**Search for the pressure that gives Zn5CdO6 (P3m1) a target volume per atom**

The question is at which pressure the volume per atom of Zn5CdO6 (P3m1) reaches 12.059 Å³, within 0.070 Å³. Calculations with PBE in VASP answer it. Only the settings 0, 4, 8, 12 and 16 GPa are available for runs.

Run 1: 0 GPa. Result: 13.105 Å³.

Status: the value is too high. Known relation: pressure lowers the volume per atom. Next setting: 8 GPa. Result: 12.357 Å³.

Drawing a straight line through the last two runs puts the target at about 11.2 GPa. The run is made at 12 GPa, as close as possible. It gives 12.056 Å³.

The condition is fulfilled. No further runs are needed.